**Finding a crystal with a chosen minimum direct gap among crystals of space group Pmm2 that contain phosphorus**

Which of 12 crystals of space group Pmm2 that contain phosphorus has a minimum direct gap of 1.37 eV, within 0.03 eV? We calculate the minimum direct gap for one candidate at a time. Each run uses PBEsol in Quantum ESPRESSO 7.5. Previous calculations provide the mean nearest-neighbour distance for all candidates. They are listed in the following table.

```json
[
  {"candidate": "Al2In4AsP5", "mean nearest-neighbour distance (Å)": 2.4697},
  {"candidate": "Al2Ga4AsP5", "mean nearest-neighbour distance (Å)": 2.3687},
  {"candidate": "Al6Sb5P", "mean nearest-neighbour distance (Å)": 2.5647},
  {"candidate": "AlInAsP", "mean nearest-neighbour distance (Å)": 2.4498},
  {"candidate": "AlGa3P4", "mean nearest-neighbour distance (Å)": 2.3559},
  {"candidate": "Ca3SbP", "mean nearest-neighbour distance (Å)": 2.8974},
  {"candidate": "Al3Ga3As2P4", "mean nearest-neighbour distance (Å)": 2.3830},
  {"candidate": "Al3InSbP3", "mean nearest-neighbour distance (Å)": 2.4414},
  {"candidate": "Mg3AsP", "mean nearest-neighbour distance (Å)": 2.6077},
  {"candidate": "Ca3AsP", "mean nearest-neighbour distance (Å)": 2.8714},
  {"candidate": "AlGa5As3P3", "mean nearest-neighbour distance (Å)": 2.3984},
  {"candidate": "MgZnPI", "mean nearest-neighbour distance (Å)": 2.4712}
]
```

We know something about crystals of space group Pmm2 that contain phosphorus from earlier results. When their mean nearest-neighbour distance rises, their minimum direct gap mostly falls. So a candidate with a larger mean nearest-neighbour distance likely has a smaller minimum direct gap.

We start with AlInAsP. The result is 1.02 eV.

We are below the target. Next is AlGa3P4, with a smaller mean nearest-neighbour distance of 2.3559 Å. Its result is 1.49 eV.

Draw a straight line through the last two points. It meets the target at a mean nearest-neighbour distance of about 2.3799 Å. We take Al3Ga3As2P4, with 2.3830 Å, which gives 1.40 eV.

This is the crystal we were looking for. The search stops here.